The question was which of 10 crystals that contain boron has a maximum atomic spin moment of 1.68 μB, to within 0.03 μB. I calculated the maximum atomic spin moment for one candidate at a time with PBE in VASP 6.6.1. For the geometries, I used structures that had been relaxed with PBEsol beforehand. For each candidate, the density of states near the Fermi level is known from earlier work, and I've listed it below.

```
candidate        DOS within 0.2 eV of the Fermi level (states/eV per atom)
MnFe3B4 (Pm)                                                          0.60
CoPtB (Fmmm)                                                          0.98
VBO3 (R-3c)                                                           0.39
MnB (Pnma)                                                            0.54
Al2FeB6 (C2/m)                                                        0.23
MnCoB2 (I-4m2)                                                        0.60
TaMnB4 (R3m)                                                          0.40
VMnB (Fmmm)                                                           0.91
FeMoB2 (Pmc2_1)                                                       0.60
FeCoB2 (P2_1/m)                                                       0.65
```

I chose candidates with one trend in mind: in earlier results for crystals that contain boron, those with a higher density of states near the Fermi level tend to have a smaller maximum atomic spin moment.

1. For MnB, the first candidate, the maximum atomic spin moment came out as 1.86 μB.
2. That is too high, so the next candidate had a higher density of states near the Fermi level: FeCoB2, at 0.65 states/eV per atom. It gave 1.04 μB.
3. The value falls short, which calls for a lower density of states near the Fermi level. MnFe3B4, with 0.60 states/eV per atom, gave 1.67 μB.

This crystal fits the target, so no further candidates needed checking.